## Finding the biaxial strain in the (001) plane at which Sc3Al2N5 (Immm) reaches a set volume per atom

For Sc3Al2N5 (Immm), find the biaxial strain in the (001) plane at which the volume per atom comes to 10.60 Å³ within 0.02 Å³. Each run is a calculation with PET-OMat-S in UPET. At settings other than -1, -0.5, 0, +0.5 and +1 %, no runs are possible.

Starting at −0.5 %, the result is 10.36 Å³.

So far the result is too low, and stretching a crystal usually gives it more volume. This points to +0.5 % as the next setting. It gives 10.52 Å³.

From the last two runs, a linear estimate gives about +1.00 %. Of the settings available, +1 % is nearest: 10.61 Å³.

That result is close enough to the target of 10.60 Å³, and the search stops after three runs.

All runs described above are listed below in the order in which they were made.

```
strain (%),volume per atom (Å³)
-0.5,10.36
0.5,10.52
1,10.61
```